The biaxial strain in its plane at which the mean nearest-neighbour distance of Sn2TeS (single layer) comes to 2.7227 Å, within 0.0010 Å, is sought. Calculations were performed with LAK in VASP. No settings other than 0, +1, +2 and +4 % were considered in the calculations.

The search is started at +4 %, where 2.7005 Å is obtained. The extreme setting used first gave too low a value. Consequently, only the settings on one side were left to be tried, and the run with +1 % followed, yielding 2.7229 Å. The target 2.7227 Å is thereby reached within the tolerance, and no further runs were made. From an interpolation between the runs, exactly 2.7227 Å is expected at about +1.03 %.